This example shows how to search for the strain along [0001] under uniaxial stress that brings the minimum direct gap of Zn2TeSe (P3m1) to 1.083 eV, within 0.007 eV. Each run is an HSE06@PBE calculation in GPAW 26.7.0. The crystal structures used here had already been relaxed with PBE, which is a different method. Runs are possible at 0, +1, +2 and +3 %, and at no other settings in between or beyond these.

At 0 %, the first run comes out at 1.230 eV. Our first run sat at one end of the range of settings, and the value it gave was too high. The only way forward is towards the other end, so we try +1 % next and obtain 1.188 eV. A linear estimate from the last two runs points to about +3.5 %. The nearest setting we can use is +3 %, and it gives 1.082 eV. This is near enough to 1.083 eV, so we stop after three runs.